This search seeks the biaxial strain in its plane for which the band gap of Sb2TeSe2 (single layer) equals 0.653 eV within 0.010 eV. All runs are LDA calculations in VASP. Only the settings -1.6, -0.8, 0, +0.8 and +1.6 % are available for calculation.

At +0.8 %, the first run yields 0.573 eV. The value is too low. The direction is not yet known, so a further run is made at 0 %. It yields 0.657 eV. This is within the tolerance. The search is complete.